WSiGe (I4mm): setting the mean nearest-neighbour distance through the choice of thickness of a film with (110) faces

The aim was a mean nearest-neighbour distance of 2.5511 Å for WSiGe (I4mm), to within 0.0006 Å, by adjusting the thickness of a film with (110) faces. The calculations used PBEsol in GPAW 26.7.0. Calculations can only be run at the following settings: 4.6, 6.9, 9.2 and 11.5 Å.

At 4.6 Å, the calculation gives 2.5386 Å. Since the starting point was an extreme setting and the result was too low, the search can only move in one direction. The next candidate is 6.9 Å, and it yields 2.5435 Å. The last step went the right way but not far enough, so the next run was at 11.5 Å, further on. It gave 2.5515 Å. With the result inside the tolerance, the search stops at this point.

All of the runs discussed so far are collected in the following table, in the sequence in which they were performed.

\begin{tabular}{lr}
\hline
thickness (Å) & mean nearest-neighbour distance (Å) \\
\hline
4.6 & 2.5386 \\
6.9 & 2.5435 \\
11.5 & 2.5515 \\
\hline
\end{tabular}